Task: among 10 crystals of space group R3m, find one with an effective electron mass of 0.39 mₑ, within 0.02 mₑ. Each candidate is calculated in turn with LDA in VASP.

The minimum direct gap of every candidate is known from earlier calculations. Here they are.

| candidate | minimum direct gap (eV) |
|---|---|
| Zn5Te4S | 0.455 |
| Al2SeS | 2.311 |
| Sn4SeS7 | 0.722 |
| MgZn4PbS6 | 1.160 |
| Al2Ga3As2P3 | 1.226 |
| ZnPbS2 | 1.455 |
| Al2SbAs | 0.431 |
| BaSrZr2O6 | 3.297 |
| ZrGe2SnO6 | 2.736 |
| Al3In2As5 | 0.571 |

The rule for crystals of space group R3m is simple. A larger minimum direct gap mostly comes with a larger effective electron mass. So minimum direct gap guides the search.

Start with Zn5Te4S. The result is 0.12 mₑ.

That is too low. So a crystal with a larger minimum direct gap is next: ZnPbS2, with 1.455 eV. It gives 0.45 mₑ.

A linear estimate from the last two results gives a minimum direct gap of about 1.273 eV. The closest remaining candidate is Al2Ga3As2P3 (1.226 eV). Its result is 0.36 mₑ.

Answer: none. After three runs, the wanted minimum direct gap should fall between 1.226 eV and 1.455 eV. None of the remaining candidates has a minimum direct gap in that interval. The nearest result was Al2Ga3As2P3's, at 0.36 mₑ.